At which biaxial strain in the (0001) plane does WMo3Se5S3 (P3m1) reach a band gap of 0.71 eV, within 0.02 eV? We answer this with PBE+D3(BJ) calculations in GPAW 26.7.0. Only the settings -3, -1.5, 0, +1.5 and +3 % are available for runs.

We start at 0 % and obtain 0.63 eV. That is too low, and one run does not show which way to go, so a second run follows at -1.5 %. It gives 0.66 eV. Drawing a straight line through the last two points puts the target near -4.0 %. We run the closest available setting, -3 %, and get 0.71 eV. The target of 0.71 eV is thus met within the tolerance after three runs.